r2SCAN+D3(BJ) calculations in the unnamed code, done one candidate at a time, are used to find which of 9 crystals of space group P4_2/mnm that contain oxygen has a band gap within 0.200 eV of 2.136 eV. We already have the mean atomic mass for each crystal, as follows.

```
candidate  mean atomic mass (u)
IrO2                         75
BeO                          13
VO2                          28
MgSb2O6                      40
SnO2                         50
ZrO2                         41
ZnO                          41
TiO2                         27
MgBi2O6                      60
```

We can use a trend from earlier results for crystals of space group P4_2/mnm that contain oxygen: those with a higher mean atomic mass mostly show a smaller band gap.

First, ZnO is calculated, with a result of 1.225 eV. Since the result is below the target, the next candidate should have a lower mean atomic mass. We choose MgSb2O6 (40 u), which gives 2.206 eV. This matches the target of 2.136 eV within the tolerance, so this crystal is the one we were looking for, found after two runs.